Our aim was to tune the pressure until the density of Cd2Bi (P6_3/mmc) came within 0.05 g/cm³ of 9.43 g/cm³. All runs were done in the unnamed code with PBE. Our choice was restricted to the settings we could actually run, which were 0, 1.5, 3 and 6 GPa.

At 0 GPa, the result is 8.86 g/cm³.

Our current value is too low. From physics we expect that pressure raises the density. Following that, we chose 1.5 GPa, and it gave 9.15 g/cm³.

Following a straight line through the two latest points, the target should be at roughly 2.9 GPa. At 3 GPa, the closest setting available, we get 9.41 g/cm³.

The result at 3 GPa, 9.41 g/cm³, is within the tolerance, so 3 GPa is our answer. The search took three runs.